The density of ZrTiS4 (P-4m2) should come to 4.02 g/cm³, within 0.01 g/cm³. Runs with PET-OMat-S in UPET search for the pressure that gives it. The only available settings are 0, 2, 4, 6 and 8 GPa.

Starting at 0 GPa gives 3.75 g/cm³. The value so far is too low. Since pressure raises the density, the next run uses 4 GPa, which gives 3.93 g/cm³. Drawing a straight line through the last two results puts the target near 6.0 GPa. The closest available setting is 6 GPa, which gives 3.99 g/cm³. The last step went the right way but not far enough, so the next run goes further, to 8 GPa: 4.06 g/cm³. The target of 4.02 g/cm³ falls between the results for 6 GPa and 8 GPa, and neither is close enough. The best available is 6 GPa, with 3.99 g/cm³. Interpolating linearly between the two gives about 6.9 GPa.